## Search over biaxial strain in the (0001) plane for a given density of Mg2AsI (R3m)

This part of the data set records a search for the biaxial strain in the (0001) plane that brings the density of Mg2AsI (R3m) to 3.21 g/cm³, to within 0.01 g/cm³, using calculations with PBEsol in VASP. The settings available for runs are -3, -1.5, 0, +1.5 and +3 %, and each run uses exactly one of them.

Starting at 0 %, the value obtained is 3.33 g/cm³. The value so far was too high, and since stretching a crystal usually lowers its density, the search moved to +3 %, which gave 3.21 g/cm³. The result falls within the tolerance around the target 3.21 g/cm³, which ended the search after two runs.